The goal is a volume per atom of 10.27 Å³ for SrZrAl2O6 (R32), within 0.03 Å³, by adjusting the pressure. The runs below were done with PBE in Quantum ESPRESSO. Runs can be set up at 0, 3, 6 and 12 GPa, but not at any setting other than these.

A first run at 0 GPa comes out at 10.46 Å³. The value so far is too high. Since pressure lowers the volume per atom, the next setting to try is 6 GPa, which gives 10.12 Å³.

Drawing a straight line through the last two points puts the target near 3.4 GPa. I used 3 GPa, the closest available setting, and got 10.28 Å³. That falls within the tolerance around the target, which ends the search.